This search looks for the biaxial strain in the (100) plane at which TaNbV2O10 (Pm) reaches a density of 4.925 g/cm³, within 0.010 g/cm³. I ran the calculations with PBEsol in VASP 6.6.1. Calculations can be carried out at -2.4, -1.2, 0, +1.2 and +2.4 % and at no other setting.

The first run, at −1.2 %, gave 4.986 g/cm³. At this point the result is too high. I know that stretching a crystal usually lowers its density, so the next setting to try is +1.2 %. It gave 4.856 g/cm³.

The linear estimate from the two latest runs is −0.1 %. Taking the nearest setting, 0 %, I obtained 4.921 g/cm³. The result lies within the tolerance of the target, so no further runs are needed.